We want the strain along [001] under uniaxial stress that brings the uniaxial stress of In2AsP (P-4m2) to −0.309 GPa, to within 0.070 GPa. Calculations with GFN1-xTB in tblite are used to find it. The available settings are -2, -1, +1 and +2 %. Calculations at any other setting cannot be requested.

The first run, at +1 %, gives 0.375 GPa. The current value is too high. Since more stretching needs more tensile stress, the next setting has to lie on the side that corrects this, which is −2 %. It gives −0.698 GPa. The linear estimate from the last two runs is about −0.9 %, so the next run is at −1 %, the nearest available setting. It gives −0.354 GPa. With that, the target is reached within the tolerance and the workflow stops.